## Which of the crystals of space group P6_3mc reaches a target band gap

Which of 14 crystals of space group P6_3mc has a band gap of 4.46 eV, within 0.20 eV? We calculate the band gap candidate by candidate with PBE in Quantum ESPRESSO.

Before the search starts, we list the formation energy of each candidate from earlier calculations.

```
candidate   formation energy (eV/atom)
Zn2HgS3                          -0.55
MgZnSe2                          -0.96
SiGeO4                           -2.12
TaSiC2                            0.06
Al3GaP4                          -0.58
SiSn6O8                          -1.56
SrGeO3                           -2.13
NbSiC2                            0.10
Ba3BPO7                          -2.81
Li2MnCr3O8                       -1.97
MgCdSe2                          -0.93
MgHgSe2                          -0.71
Sc3GaN4                          -1.38
Mg2Hf3O8                         -3.14
```

Among crystals of space group P6_3mc, a higher formation energy has mostly gone together with a smaller band gap in earlier results, and the search makes use of this.

1. We begin with TaSiC2 and find 0.00 eV.
2. Since the result is too low, we go to a lower formation energy: Ba3BPO7, at -2.81 eV/atom, gives 3.44 eV.
3. Too low. Next comes Mg2Hf3O8, with a lower formation energy of -3.14 eV/atom. We obtain 4.51 eV.

The result lies within the tolerance. We take this crystal as the answer and end the search.